The goal is to find, among 13 crystals of space group C2/m, a crystal with a transverse speed of sound of 3.04 km/s. A deviation of 0.06 km/s is accepted. The transverse speed of sound of each candidate is computed separately with SevenNet-l3i5 in SevenNet 0.13.0.

For each candidate, the mean nearest-neighbour distance is already available from earlier calculations. These values are collected in the following table.

| candidate | mean nearest-neighbour distance (Å) |
|---|---|
| Ca2BiSbO6 | 2.12 |
| IrGe | 2.53 |
| MgSb2O6 | 1.97 |
| Sc2CoMoO6 | 1.98 |
| W2Mo5 | 2.73 |
| Hf4Ti4C5 | 2.18 |
| Hf5S2N5 | 2.24 |
| CsSrFe4As4 | 2.53 |
| Na2ZnGeO4 | 2.07 |
| NaLiAl2O4 | 2.00 |
| Co5Ir | 2.49 |
| Ca2ZrTeO6 | 2.17 |
| RbSrFe4As4 | 2.52 |

For crystals of space group C2/m, earlier results link the mean nearest-neighbour distance and the transverse speed of sound. Where the mean nearest-neighbour distance is larger, the transverse speed of sound is mostly lower. This guides the selection.

The calculation for IrGe comes first. It yields 1.86 km/s. The target is higher than this result. A candidate with a smaller mean nearest-neighbour distance is therefore chosen. Hf4Ti4C5, at 2.18 Å, gives 3.01 km/s. This matches the target of 3.04 km/s within the tolerance. It is the crystal that was sought.